We want a crystal among 13 crystals that contain tin whose Young's modulus is 65.43 GPa to within 9.00 GPa. Each candidate is calculated separately with r2SCAN in VASP 6.6.1.

From earlier calculations, the candidates have the following volumes per atom:

| candidate | structure | volume per atom (Å³) |
|---|---|---|
| Si5Ge2Sn | Amm2 | 22.4 |
| Si2SnPbO8 | Cmmm | 10.3 |
| SnPb3S4 | Cmmm | 26.2 |
| Si3Sn | Cmcm | 23.4 |
| SnPb3Se4 | Cmmm | 29.0 |
| RuSn2 | I4/mcm | 19.5 |
| SiSn3 | P-4m2 | 31.2 |
| SnPb3Te4 | Cmmm | 34.3 |
| CsSnBr3 | cubic perovskite | 39.4 |
| Sn4TeSe2S | Pmmm | 27.6 |
| Be2SiSnSb2As2 | P1 | 23.4 |
| MnRu2Sn | Heusler | 14.9 |
| GeSnS4 | I-4 | 26.5 |

Among crystals that contain tin, a larger volume per atom has mostly gone with a lower Young's modulus in earlier results, and the search uses this.

The search starts with SnPb3Se4, which yields 75.70 GPa.

The value is too high. Moving to a larger volume per atom, we take SiSn3, whose volume per atom is 31.2 Å³, and obtain 78.54 GPa.

The rule of thumb fails for SiSn3, whose result is further from the target. Since the volume per atom does not tell the whole story, the search continues. Since the value exceeds the target, we pick SnPb3Te4, with a larger volume per atom of 34.3 Å³. Its result is 67.35 GPa.

This crystal is the match, and the search concludes.